This report tracks a search for the volume per atom that brings the pressure of Pt (diamond) to 1.1 GPa within 2.0 GPa, using LDA in the unnamed plane-wave code. Calculations can be run at 19.832, 20.733, 22.531 and 24.339 Å³ and at no other settings.

Run 1 at 19.832 Å³ gives 26.1 GPa. So far the result is too high, and a smaller volume means a higher pressure. The search therefore moves to 22.531 Å³, giving 0.0 GPa. That lies within tolerance of the target of 1.1 GPa. The search ends after two runs.